My aim was to find the thickness of a film with (11-20) faces for which the band gap of ZnCdSe2 (R3m) comes to 1.02 eV with an accuracy of 0.05 eV. I did this with LDA in CP2K. For the geometry of each crystal I used structures relaxed earlier with PBE. The settings available to me were 4.2, 8.4, 12.6 and 16.8 Å, and no others.

At 4.2 Å, where I began, the value came out as 2.09 eV.

I began with the extreme setting, but the value it gave was too high. All remaining settings lay on one side of it. With 8.4 Å I obtained 1.43 eV.

The value was getting closer but had not reached the target yet. I therefore tried 12.6 Å, a bit further on, which gave 1.16 eV.

To go further in the same direction, I ran 16.8 Å next and obtained 0.99 eV.

Because this result is within the tolerance of the target, I did not need any further runs.